At which biaxial strain in the (100) plane does the static permittivity of KNaZrN2 (P-4m2) come to 23.99, within 0.10? To answer this, PBEsol calculations are run in VASP 6.6.1 at several settings. Only the settings -2, -1, 0, +1 and +2 % can be computed.

The first run, at 0 %, gives 24.47. The result lies above the target. With only one run, the direction is not yet known, so the next run is placed at +2 %. It gives 23.73.

From the last two runs, a linear estimate puts the target at about +1.3 %. The run is made at +1 %, the nearest available setting, and gives 24.03. The search is complete after three runs, because this value is within the tolerance.